# Worked solution: a target substitution energy among lead-doped crystals

The task is to pick from 12 lead-doped crystals one whose substitution energy is 7.45 eV, to within 0.30 eV. I run PBEsol calculations in VASP 6.6.1 for one candidate after another. From earlier calculations, the candidates have the following changes in volume per atom.

| candidate | crystal structure | defect | change in volume (%) |
|---|---|---|---|
| AlGa3Sb2As2 | P-4m2 | Pb-doped, cell of 32 atoms | 2.42 |
| GaInSbAs | P3m1 | Pb-doped, cell of 36 atoms | 2.03 |
| GaW3 | Pm-3n | Pb-doped, cell of 32 atoms | 1.60 |
| ScInN2 | R-3m | Pb-doped, cell of 28 atoms | 3.03 |
| PtBi | NiAs type | Pb-doped, cell of 32 atoms | -0.20 |
| LuAl3 | P6_3/mmc | Pb-doped, cell of 24 atoms | 2.82 |
| HfTiCN | R3m | Pb-doped, cell of 28 atoms | 2.69 |
| AlIn3PN3 | P3m1 | Pb-doped, cell of 32 atoms | 1.46 |
| InAgAu | half-Heusler | Pb-doped, cell of 24 atoms | 0.87 |
| ScBiO3 | R3c | Pb-doped, cell of 30 atoms | 3.47 |
| Al2In3AsP4 | Cm | Pb-doped, cell of 30 atoms | 1.42 |
| AuSb2 | Pa-3 | Pb-doped, cell of 24 atoms | 0.39 |

Earlier results for lead-doped crystals show that those with a larger change in volume per atom mostly have a higher substitution energy. I use this to choose the next candidate. For Pb-doped ScInN2, my first candidate, I obtain 6.83 eV. Too low. I move to a larger change in volume per atom and choose Pb-doped ScBiO3 (3.47 %), which gives 7.54 eV. This crystal meets the requirement, and the search ends.